Using PBE+D3(BJ) in GPAW, I searched for the share of I replaced by Br at which Ti2I3Cl3 (Pm) has a mean nearest-neighbour distance of 2.488 Å, within 0.004 Å. Only the settings 0, 33.3, 66.7 and 100 % are open to calculation here.

A first calculation at 0 % gives 2.541 Å. My first run used a setting at one end of the range, and its value came out too high. That leaves only the settings on one side, so I ran 66.7 % next. It gives 2.486 Å. The result meets the target of 2.488 Å within the tolerance, so the search ends after two runs.